The aim of this search is to find the strain along [0001] under uniaxial stress at which the density of WSi2 (P6_222) reaches 10.028 g/cm³, within 0.007 g/cm³. Each run is an SCAN calculation in VASP. The set of settings for which runs can be carried out is fixed to -1, 0, +1 and +2 %.

Starting at 0 %, the calculation returns 10.073 g/cm³. A result that is too high can be corrected with a known relation, namely that stretching a crystal usually lowers its density. Following it, the search continues at +2 %, which gives 9.982 g/cm³. The last two results define a straight line that reaches the target at about +1.0 %. Since the closest setting available is +1 %, the next run uses it and gives 10.028 g/cm³. This result is within the tolerance, so the search ends here.